For BiFeO3 (P4mm), the strain along [100] under uniaxial stress is sought at which the effective electron mass equals 1.77 mₑ within a tolerance of 0.01 mₑ. The effective electron mass is calculated with rev-vdW-DF2 using VASP. Calculations are available only at -1.5, 0, +1.5 and +3 %.

Starting at 0 %, the calculation gives 1.70 mₑ. Since the result falls short of the target and the direction of the dependence is not yet known, a further run follows at +1.5 %. The result there is 1.77 mₑ. This is within the tolerance of the target, and the search ends here.